Which of 12 crystals that contain tin has a refractive index of 1.92, within 0.05? To find out, the refractive index is calculated with PBEsol in Quantum ESPRESSO for one candidate at a time. Earlier calculations provide the band gap of every candidate. These values are collected in the following table.

```
candidate	structure	band gap (eV)
TaIrSn	half-Heusler	0.9
SnPbF4	P4/mmm	3.2
SnPb3F8	Pm-3m	3.5
Ba2ZrSnO6	Fm-3m	4.1
Si2SnO6	C2	3.3
Si3SnC4	P-43m	1.7
Ge3SnO8	P2	1.6
SnSiO4	I-4	3.3
HfSnO4	P2_1/c	2.6
Rb2SnCl6	Fm-3m	2.4
SiSn3C4	P-43m	1.6
SnSiO4	I4_1/amd	2.3
```

For crystals that contain tin, earlier results indicate that the refractive index is mostly lower where the band gap is larger. The choice of candidates follows this trend.

The first candidate is Si2SnO6. Its refractive index is 1.68. To raise the value, the next candidate is HfSnO4, with a smaller band gap, namely 2.6 eV. Its result is 2.15. Drawing a straight line through the last two results, we expect the target near a band gap of 2.9 eV. The closest remaining candidate is SnPbF4 (3.2 eV), which yields 1.91. Since the result falls within the tolerance, the search ends with this crystal.